We seek the share of Ge replaced by Si at which the bulk modulus of ZrFe6Ge6 (P6/mmm) comes to 150.22 GPa, within 0.60 GPa. Each run is a calculation with MACE-MPA-0 in MACE 0.3.16. The settings open to calculation are 16.7, 50, 83.3 and 100 %.

At 16.7 %, the calculation yields 148.82 GPa.

With the first run at the edge of the range and its value too low, one side of the range is closed. The next run is at 50 %. Its value is 151.86 GPa. No available setting meets the target of 150.22 GPa. The two neighbouring settings 16.7 % and 50 % give results on either side of it. Both miss the tolerance. The nearest result is that of 16.7 %, which gives 148.82 GPa. Linear interpolation places the target at about 32 %.